# A target volume per atom for Ti8N5 (P-4m2) and the biaxial strain in the (100) plane that yields it

This search concerns Ti8N5 (P-4m2). We want its volume per atom to come to 11.600 Å³, within 0.020 Å³, by choosing the biaxial strain in the (100) plane. Each setting is calculated with r2SCAN in VASP. Settings in between cannot be run. The allowed settings are -1.5, -0.75, 0, +0.75 and +1.5 %.

A first run at -1.5 % gives 11.413 Å³. The last result was too low. The next step follows from the fact that stretching a crystal usually gives it more volume. We therefore try -0.75 %. The run gives 11.503 Å³. Draw a straight line through the last two results. It meets the target near +0.06 %. The closest setting we can use is 0 %, which gives 11.592 Å³. This result matches 11.600 Å³ within the tolerance. So the search is complete.